We seek a crystal among 11 films that contain palladium with a work function of 3.93 eV, within 0.03 eV. The work function is computed for one candidate at a time. The calculations use r2SCAN in VASP.

The mean nearest-neighbour distance of every candidate is known from earlier calculations. It is shown below.

```
candidate        crystal structure                    film  mean nearest-neighbour distance (Å)
LiPd2Ge(110)               Heusler                   6.4 Å                                 2.53
PdRuSiGe(100)                 P2_1                   9.6 Å                                 2.46
Rb2Pd3Se4(010)                Fddd                  11.1 Å                                 2.67
Pd3Sn10Pb2(110)                  –  8 Å, Pb at the surface                                 2.70
PdF2(001)                   rutile                   8.7 Å                                 2.00
Pd4S(001)                  P-42_1c                  11.1 Å                                 2.30
TiPdGe(10-10)                P-62m                   7.6 Å                                 2.55
LiPd2Sn(110)               Heusler                   6.6 Å                                 2.63
InPd2(100)                    Pnma                   8.4 Å                                 2.70
PdIrGe2(010)                Pmc2_1                  18.6 Å                                 2.46
PdSn(100)                     Pnma                  12.3 Å                                 2.68
```

For films that contain palladium, mean nearest-neighbour distances and work functions mostly move in opposite directions in earlier results. So a larger mean nearest-neighbour distance points to a smaller work function. The choice follows this rule.

The search begins with LiPd2Sn(110). It gives 4.13 eV. Too high. The next candidate needs a larger mean nearest-neighbour distance. We take Pd3Sn10Pb2(110), at 2.70 Å. The result is 3.95 eV. This crystal is the one we were looking for. The search ends.